Runs with PBE in VASP 6.6.1 are used to pin down the biaxial strain in the (100) plane at which the density of Al4SbAs3 (Pmm2) equals 3.800 g/cm³, to within 0.006 g/cm³. Runs can only be done at -2.4, -1.6, -0.8 and 0 %. Nothing in between is available.

We begin at 0 %, which gives 3.759 g/cm³. Current result too low. Physically, stretching a crystal usually lowers its density. That points towards -1.6 %, which returns 3.843 g/cm³.

On a straight line through the last two results, the target would lie at about -0.78 %. The nearest setting to hand is -0.8 %. It gives 3.801 g/cm³. That is near enough to 3.800 g/cm³. Search finished after three runs.